**The share of Si replaced by Sn at which VCoSi (half-Heusler) reaches the wanted volume per atom**

The aim was a volume per atom of 16.43 Å³ for VCoSi (half-Heusler), within 0.20 Å³, by adjusting the share of Si replaced by Sn. All runs were PBE calculations in Quantum ESPRESSO. Bear in mind that the only settings available for runs are 0, 25, 50, 75 and 100 %.

I started at 0 %, which gave 13.25 Å³. The first run used a setting at one end of the range, and its result was too low. That leaves only the settings on one side, so I tried 25 % next, which gave 14.00 Å³. The change was in the right direction, only too small. The next run, further on at 75 %, gave 15.52 Å³. Since the value moved towards the target without reaching it, I carried on in the same direction to 100 %, which gave 16.30 Å³. That falls within the tolerance, so no further runs were needed.